### Finding the share of S replaced by Se at which PtSnS4 (single layer) reaches a given lattice parameter b

For PtSnS4 (single layer), the share of S replaced by Se is sought at which the lattice parameter b comes to 6.5478 Å within 0.0100 Å. The runs use PBEsol in CP2K 2026.2. Calculations are available only at the following settings: 0, 25, 62.5, 87.5 and 100 %.

The run at 25 % comes first and gives 6.3216 Å. A second run is needed to find the direction, since the value is too low. At 87.5 % it gives 6.5108 Å.

A linear estimate from the last two runs points to about 100 %. The closest setting available is 100 %, which gives 6.5532 Å. The value falls inside the tolerance around the target, 6.5478 Å, and the search ends.